Target for this series: a volume per atom of 22.86 Å³ for In2S3 (R-3c), within 0.05 Å³, by adjusting the biaxial strain in the (10-10) plane. Calculations are done with PBE in Quantum ESPRESSO 7.5. No settings other than -1, 0, +1 and +2 % could be computed in this series.

The first run, at 0 %, gave 22.95 Å³.
Given that stretching a crystal usually gives it more volume, a value that is too high indicates on which side the next setting should lie. Accordingly, -1 % was chosen and gave 22.72 Å³.
The target of 22.86 Å³ is bracketed by the results for -1 % and 0 %, which are neighbours among the available settings. Both miss the tolerance, so no setting is accepted. The result for 0 % is the closest, at 22.95 Å³. By linear interpolation the target would be reached at about -0.4 %.